A target band gap among crystals that contain tin

Using VASP 6.6.1 and LAK, the band gap of 13 crystals that contain tin is calculated one candidate at a time until a value of 0.69 eV within 0.10 eV is found. The calculations were performed on structures relaxed in advance with r2SCAN. Each candidate is listed below with its known mean atomic mass.

| candidate | mean atomic mass (u) |
|---|---|
| Si5Sn3 (Pm) | 62.07 |
| RbSn2P3O12 (R-3) | 33.77 |
| Ta4SnPbC4 (P3m1) | 109.78 |
| WSnO5 (Pmm2) | 54.65 |
| Sc2FeGe2Sn4 (I4/mmm) | 85.10 |
| Ta3Sn (Pm-3n) | 165.39 |
| SiGe4Sn (I-4m2) | 72.89 |
| CuAg4AuSn6 (R-3) | 117.02 |
| AuSnAs (C2) | 130.20 |
| Si3Ge4Sn (R3m) | 61.69 |
| Ba3Ti2SnO9 (Cmm2) | 51.36 |
| SnPbTeS (P4/mmm) | 121.39 |
| ZrSnO4 (C2) | 45.66 |

The choice is guided by earlier results for crystals that contain tin, in which a higher mean atomic mass mostly came with a smaller band gap. For Ba3Ti2SnO9, the first candidate, a band gap of 2.99 eV is obtained. A higher mean atomic mass is sought because the last value is too high. The candidate Ta4SnPbC4 (109.78 u) is taken and gives 0.00 eV. By linear estimate, the target corresponds to a mean atomic mass of about 96.30 u. The next candidate is therefore Sc2FeGe2Sn4, whose mean atomic mass is 85.10 u. It gives 0.00 eV. As the last value lies below the target, SiGe4Sn, with a lower mean atomic mass of 72.89 u, follows. It yields 0.56 eV. A straight-line estimate through the last two results gives a mean atomic mass of about 70.06 u. The nearest remaining candidate, Si5Sn3 at 62.07 u, yields 0.75 eV. This is the crystal that was looked for. The search is concluded after five runs.